Calculations with PBEsol, performed in VASP 6.6.1, were used to establish at which pressure the change in volume per atom of Co2CuBiO4 (C2/m) came to −2.9 % within a tolerance of 0.3 %. Only the settings 5, 10, 15 and 20 GPa were accessible to the calculations.

The search began at 10 GPa, where the result was −5.2 %. The result fell short of the target. With only one run, the direction of change was not yet known, so a further run was made at 20 GPa, which gave −9.2 %. A linear estimate put the target at approximately 4.2 GPa. The closest setting that could be used was 5 GPa, where the result was −2.8 %. The value was within the tolerance, so the search concluded after three runs.

The runs were made in the order shown in the table below.

| pressure (GPa) | change in volume (%) |
|---|---|
| 10 | −5.2 |
| 20 | −9.2 |
| 5 | −2.8 |